# Finding a crystal with the wanted maximum gap near the Fermi level among aluminium-doped crystals that contain sulfur

Among 10 aluminium-doped crystals that contain sulfur, we look for one with a maximum gap near the Fermi level of 0.24 eV, to within 0.05 eV. Each candidate is calculated in turn, with r2SCAN in VASP 6.6.1.

Here is the change in volume per atom for each candidate, taken from earlier calculations.

| candidate | crystal structure | defect | change in volume (%) |
|---|---|---|---|
| Cd3HgSeS3 | R3m | Al-doped, cell of 32 atoms | -0.7 |
| Cd4Te2SeS | R3m | Al-doped, cell of 32 atoms | -0.5 |
| Cu2HgSnS4 | I-42m | Al-doped, cell of 32 atoms | -1.9 |
| MgPb2SeS2 | Immm | Al-doped, cell of 30 atoms | -0.9 |
| Cd2HgSeS2 | P3m1 | Al-doped, cell of 24 atoms | -0.9 |
| ZrSnSe2S2 | Cc | Al-doped, cell of 24 atoms | -2.8 |
| Pb5Se4S | R-3m | Al-doped, cell of 30 atoms | -2.3 |
| Mg3Zn5S8 | Pm | Al-doped, cell of 32 atoms | 0.9 |
| MgCd3Se2S2 | Cmm2 | Al-doped, cell of 32 atoms | 0.3 |
| Zn3Cd3SeS5 | Cm | Al-doped, cell of 24 atoms | 1.8 |

Among aluminium-doped crystals that contain sulfur, a larger change in volume per atom mostly goes with a larger maximum gap near the Fermi level, according to earlier results. That helps us pick the next candidate.

We begin with Al-doped Zn3Cd3SeS5, which gives 1.52 eV.

Above the target, so we choose Al-doped Cd4Te2SeS, whose change in volume per atom of -0.5 % is smaller, and obtain 0.39 eV.

Since the result is above the target, we pick Al-doped Cd3HgSeS3, with a smaller change in volume per atom of -0.7 %. Result: 0.80 eV.

The rule of thumb fails for Al-doped Cd3HgSeS3, whose result moves away from the target. The change in volume per atom is not everything, so the search goes on. Since the result is above the target, we pick Al-doped Cu2HgSnS4, with a smaller change in volume per atom of -1.9 %. Result: 0.25 eV.

So this is the crystal we wanted, and the search ends here.